### Among crystals of space group P-6m2: a crystal with a target mean nearest-neighbour distance

Which of 10 crystals of space group P-6m2 has a mean nearest-neighbour distance of 2.586 Å, within 0.030 Å? This is found by calculations with PBEsol in the unnamed code, one candidate at a time.

The mean atomic mass is already known for each candidate. It is listed below.

| candidate | mean atomic mass (u) |
|---|---|
| ZnMoN2 | 47 |
| Co3Pd | 71 |
| NiRu11 | 98 |
| MgCo6Si2Ge4 | 56 |
| Au3Pt | 196 |
| La2HSeSF | 68 |
| Y2MnCoO6 | 39 |
| BaP | 84 |
| TiMo3C4 | 48 |
| Sc2AgAuO4 | 57 |

Among crystals of space group P-6m2, a higher mean atomic mass has mostly been found together with a larger mean nearest-neighbour distance. The choice of candidates is guided by this.

The search begins with TiMo3C4. It gives 2.168 Å. This is too low. So a crystal with a higher mean atomic mass is taken next: NiRu11, with 98 u. It gives 2.604 Å. The target is met by NiRu11, with 2.604 Å. In all, two runs were made.